**Exercise: setting the uniaxial stress of BaSnO3 (Imma) by changing the strain along [001] under uniaxial stress**

Here the task is to tune the strain along [001] under uniaxial stress until the uniaxial stress of BaSnO3 (Imma) is -1.518 GPa, within 0.400 GPa. The runs are done with PBEsol in Quantum ESPRESSO. You can only run the calculation at the following settings: -1.6, -0.8, +0.8 and +1.6 %.

Our first run is at -1.6 %. The result is -3.430 GPa.
We move to -0.8 %, since the value so far is too low and more stretching needs more tensile stress. This run gives -1.460 GPa.
This lies within the tolerance of the target, so no further runs are needed.